## Finding the biaxial strain in the (001) plane at which Ni3PdSi2Ge2 (Pm) attains a chosen density

At what biaxial strain in the (001) plane does Ni3PdSi2Ge2 (Pm) reach a density of 7.47 g/cm³, within 0.01 g/cm³? I addressed this with a series of PET-MAD-S 1.6 calculations in UPET. Calculations can be carried out only at the following settings: -2, -1, 0, +1 and +2 %.

My first run used 0 % and gave a value of 7.52 g/cm³.

The value obtained so far was too high. Since stretching a crystal usually lowers its density, I chose +2 % as the next setting, which gave 7.39 g/cm³.

A straight line through the last two runs reaches the target at about +0.8 %. The nearest available setting is +1 %, which gave 7.47 g/cm³.

This is close enough to 7.47 g/cm³ to fall within the tolerance, so no further runs were needed.

For reference, I give every run in the following table, in the order in which it was performed.

| strain (%) | density (g/cm³) |
|---|---|
| 0 | 7.52 |
| 2 | 7.39 |
| 1 | 7.47 |